The question is which share of W replaced by Mo brings the mean nearest-neighbour distance of W2Te3Se (single layer) to 2.6629 Å, within 0.0007 Å. Calculations with PBEsol in GPAW answer it. The set of possible settings is limited to 0, 25, 50, 75 and 100 %.

First setting: 100 %. Result: 2.6604 Å.

The first setting lay at the edge of the range. The resulting value was too low. The search could only continue in one direction. It continued with 50 %. The value there is 2.6656 Å.

The linear estimate from the last two runs is about 76 %. The closest setting on offer is 75 %. The result is 2.6625 Å.

The value falls inside the tolerance. The search took three runs in all.

For reference, each run from the steps above is listed here in sequence.

| share replaced (%) | mean nearest-neighbour distance (Å) |
|---|---|
| 100 | 2.6604 |
| 50 | 2.6656 |
| 75 | 2.6625 |